Take GaAlP2 (P3m1). Which thickness of a film with (11-20) faces gives it an ionisation energy of 5.577 eV, to within 0.010 eV? We'll find out by running PBEsol in GPAW. Structures first, then these numbers. The structures were relaxed with PBE. Runs are possible at 3.9, 5.8, 7.8 and 9.7 Å. That's the full list.

At 3.9 Å, the result is 5.781 eV. That's our starting point.
The first run used the extreme setting. Its value came out too high. That leaves one direction. We try 7.8 Å and get 5.658 eV.
Right direction, too small a step. Next is 9.7 Å. Result: 5.581 eV.
This one is within the tolerance. So we are finished. It took three runs.